Search over strain along [0001] under uniaxial stress for a given volume per atom of AlFe2BiO6 (R3)

This search varies the strain along [0001] under uniaxial stress for AlFe2BiO6 (R3). The target volume per atom is 10.74 Å³, within 0.02 Å³. Each run is a calculation with PBEsol in VASP 6.6.1. Only the settings -3, -1.5, 0, +1.5 and +3 % can be computed.

The first run, at 0 %, gives 10.81 Å³.

The value is too high. We know that stretching a crystal usually gives it more volume. So we move to −1.5 %. The result is 10.73 Å³. This is close enough. The search stops.